Calculations with MACE-MPA-0+D3(BJ) in MACE search 11 crystals of space group R3m for a volume per atom of 12.49 Å³, within 0.70 Å³, one candidate at a time. The known mean atomic mass of the candidates is collected in the following table.

| candidate | mean atomic mass (u) |
|---|---|
| CdHgSeS | 106.01 |
| MgCd4Te2Se3 | 96.61 |
| ScAlBi2O6 | 58.59 |
| In3TlCdAs4Se | 103.99 |
| MgZn3O4 | 35.56 |
| SiPbAsP | 85.30 |
| In2Tl2CdAs4Se | 112.95 |
| BaYbPCl | 94.20 |
| BiSbTe3 | 142.71 |
| Bi2Sb2Te3Se3 | 128.12 |
| SiC | 20.05 |

Earlier results for crystals of space group R3m show that those with a higher mean atomic mass mostly have a larger volume per atom, and this guides the choice of the next candidate.

The search starts with MgCd4Te2Se3, whose volume per atom comes out at 30.83 Å³.

That is too high, so the next candidate has a lower mean atomic mass: SiC, at 20.05 u. It gives 10.35 Å³.

From the last two results, a linear estimate places the target at a mean atomic mass of about 28.05 u. We choose MgZn3O4, whose mean atomic mass of 35.56 u is nearest, and obtain 12.10 Å³.

This crystal is the one the search looks for, so the search ends.